**Selection from crystals with the cubic perovskite structure for a given density**

Goal: among 13 crystals with the cubic perovskite structure, one with a density of 4.86 g/cm³, within 0.10 g/cm³. Candidates run one by one with PBE in VASP. Mean atomic mass, already known, for each candidate:

<table>
<tr><th>candidate</th><th>mean atomic mass (u)</th></tr>
<tr><td>NaSnCl3</td><td>50</td></tr>
<tr><td>ScTiTe3</td><td>95</td></tr>
<tr><td>CuBiH3</td><td>55</td></tr>
<tr><td>CrGaPd3</td><td>88</td></tr>
<tr><td>WGeCl3</td><td>73</td></tr>
<tr><td>ZrCrSb3</td><td>102</td></tr>
<tr><td>TlCuI3</td><td>130</td></tr>
<tr><td>ZrPdTe3</td><td>116</td></tr>
<tr><td>MoBrF3</td><td>47</td></tr>
<tr><td>CdCuI3</td><td>111</td></tr>
<tr><td>RuBrCl3</td><td>57</td></tr>
<tr><td>CsPbBr3</td><td>116</td></tr>
<tr><td>MgZnTe3</td><td>94</td></tr>
</table>

In earlier results for crystals with the cubic perovskite structure, the density is mostly higher when the mean atomic mass is higher. This is used to pick candidates.

Beginning with RuBrCl3, the result is 4.37 g/cm³. That is too low, so the next candidate has a higher mean atomic mass: WGeCl3, with 73 u. It gives 4.89 g/cm³. That meets the target. The search ends with this crystal after two runs.